Aim: find the pressure at which Ga3As2P (P3m1) has a lattice parameter a of 3.961 Å, within 0.005 Å. Method: PET-OMat-S, run in UPET 0.3.1. No setting other than 0, 2, 4 and 6 GPa can be run.

The search begins at 0 GPa, which gives 3.998 Å.

The value so far is too high. Since pressure usually shortens the lattice parameters, the next setting is 2 GPa, on the side this points to. It gives 3.959 Å.

This is close enough, and the search ends.